# Selecting from crystals of three elements by longitudinal speed of sound

Among 12 crystals of three elements, we look for one with a longitudinal speed of sound of 6.828 km/s, within 0.100 km/s. Each candidate is calculated in turn, using PBE in VASP. We already have the volume per atom for each candidate from previous calculations:

```
candidate  structure  volume per atom (Å³)
ZnCo3C         Pm-3m                 10.40
TaSbO5            Pm                 14.13
Ga3AlAs4       P-4m2                 23.69
Ge4Te3S          R3m                 26.90
ZnAl2Se4         I-4                 24.85
Si4Ge3C        P-43m                 18.44
HfSO           P2_13                 15.39
ScIn3O6           R3                 12.96
CdSnF4          R-3m                 15.33
MgZnO2         P-4m2                 12.27
Zn4Se3S        Pm-3m                 18.70
Al2SbAs       Pmn2_1                 26.71
```

Among crystals of three elements, a larger volume per atom has mostly gone together with a lower longitudinal speed of sound in earlier results, and we use this to choose.

We calculate HfSO first and obtain 5.195 km/s. The value is below the target, so we turn to a crystal with a smaller volume per atom. For MgZnO2, at 12.27 Å³, the result is 6.617 km/s. Too low. The next candidate, ZnCo3C, has a smaller volume per atom (10.40 Å³) and gives 6.779 km/s. This result is within the tolerance of the target value, so the search stops, having needed three runs.